The aim was to find the biaxial strain in the (001) plane at which the strain normal to the plane of HfMoO5 (Pm) reached -0.421 %, within 0.050 %. This was determined by calculations with PET-OMat-S+D3(BJ) in UPET. Runs were possible only at the following settings: -1.5, -0.75, +0.75 and +1.5 %.

The initial setting was +0.75 %, for which -0.269 % was obtained. The current value was too high, and because a crystal that is stretched in a plane usually gets thinner across it, the search turned to the side this implied. At +1.5 % the result was -0.531 %. Between the neighbouring settings +0.75 % and +1.5 % the value passed the target of -0.421 %, yet both results remained outside the tolerance. Setting +1.5 % gave the closest value, -0.531 %, and a straight line through the two results reached the target near +1.19 %.